Which of the crystals that contain chlorine has the wanted band gap

Among 10 crystals that contain chlorine, one is sought whose band gap lies within 0.030 eV of 0.659 eV. Candidates are calculated one after the other, using LDA (VWN) in FLEUR. Structures were relaxed beforehand with PBE+D3(BJ). Each candidate is listed below with its mean atomic mass, which is already known.

```json
[
  {"candidate": "Hg2PCl", "structure": "P3m1", "mean atomic mass (u)": 116.9},
  {"candidate": "Cd2PCl", "structure": "P3m1", "mean atomic mass (u)": 72.8},
  {"candidate": "VCl2", "structure": "CdI2 type", "mean atomic mass (u)": 40.6},
  {"candidate": "YCl", "structure": "R-3m", "mean atomic mass (u)": 62.2},
  {"candidate": "TiAsCl", "structure": "P3m1", "mean atomic mass (u)": 52.7},
  {"candidate": "Zn2PCl", "structure": "P3m1", "mean atomic mass (u)": 49.3},
  {"candidate": "CaCdCl4", "structure": "C2/m", "mean atomic mass (u)": 49.0},
  {"candidate": "CuBiCl4", "structure": "C2/m", "mean atomic mass (u)": 69.1},
  {"candidate": "CrWAs2Cl2", "structure": "P-6m2", "mean atomic mass (u)": 76.1},
  {"candidate": "SnNCl", "structure": "P3m1", "mean atomic mass (u)": 56.1}
]
```

Earlier data on crystals that contain chlorine link the mean atomic mass to the band gap. A higher mean atomic mass there mostly means a smaller band gap. This directs the search. The first candidate is Hg2PCl. Its band gap comes out at 0.000 eV. This is too low. A crystal with a lower mean atomic mass is next: CrWAs2Cl2, with 76.1 u. It gives 0.000 eV. The value falls short. Moving to a lower mean atomic mass, the next candidate is YCl (62.2 u). It gives 0.000 eV. Too low. CaCdCl4 is chosen next for its lower mean atomic mass of 49.0 u. The result is 3.451 eV. A linear estimate from the last two results gives a mean atomic mass of about 59.7 u. The closest remaining candidate is SnNCl, at 56.1 u. The result is 0.665 eV. The crystal meets the target. No further candidates are needed.